We look for the pressure that brings the lattice parameter c of NiGe (Pnma) to 5.7401 Å, with a tolerance of 0.0070 Å, using PBE calculations in VASP. The set of available settings is limited to 0, 3, 6 and 9 GPa.

Starting at 0 GPa, we obtain 5.8456 Å. The value so far is too high. Since pressure usually shortens the lattice parameters, the next setting should be 6 GPa, which gives 5.7442 Å. This is within the tolerance, so the search stops here.